# Crystals of space group P4/mmm that contain ruthenium: screening by density

The question here is which of the 12 crystals of space group P4/mmm that contain ruthenium comes to a density of 10.795 g/cm³, to within 0.200 g/cm³. Calculations are done one candidate at a time, with PET-OMat-S in UPET. For reference, the mean atomic mass of every candidate is given below.

| candidate | mean atomic mass (u) |
|---|---|
| Al6CoPtRu4 | 68 |
| TiNbRu2 | 86 |
| Ba2ZrRuO6 | 56 |
| Ti2TaNbRu4 | 97 |
| Ba2TiRuO6 | 52 |
| La2AlRuO6 | 50 |
| IrRuSi2 | 87 |
| Sr2RuSnO6 | 49 |
| Al3Cu2Ru | 52 |
| PtRu7 | 113 |
| Ga2RhRu | 86 |
| RuSi2 | 52 |

The choice was guided by earlier results for crystals of space group P4/mmm that contain ruthenium: where the mean atomic mass is higher, the density is mostly higher as well. A first calculation for TiNbRu2 returns 9.294 g/cm³. Too low. Moving to a higher mean atomic mass, the search takes Ti2TaNbRu4, at 97 u, which returns 10.472 g/cm³. To bring the value up, a candidate with a higher mean atomic mass is needed. PtRu7, whose mean atomic mass is 113 u, gives 12.940 g/cm³. The search was closed at this point. Its rule, together with the values found so far, narrows the mean atomic mass of the crystal sought to between 97 u and 113 u. None of the candidates still untried lies within that range, and the closest result remains Ti2TaNbRu4's, at 10.472 g/cm³.